The task is to find the strain along [110] under uniaxial stress at which GaPO4 (I-4) has a minimum direct gap of 6.95 eV, within 0.01 eV. The calculations are carried out with HSE06@PBE in GPAW. The crystal structures had been relaxed with r2SCAN before these calculations were carried out. Calculations can only be run at the following settings: 0, +1.2, +2.4 and +3.6 %.

At 0 %, the first calculation gives 7.04 eV. At the extreme setting the value is too high. With no setting further out to try, the search has to continue on the opposite side, and +2.4 % is the next candidate. Its result is 6.99 eV. A straight line through the last two runs reaches the target at about +4.3 %. The nearest available setting is +3.6 %, which gives 6.96 eV. That is within the tolerance, so the search finishes after three runs.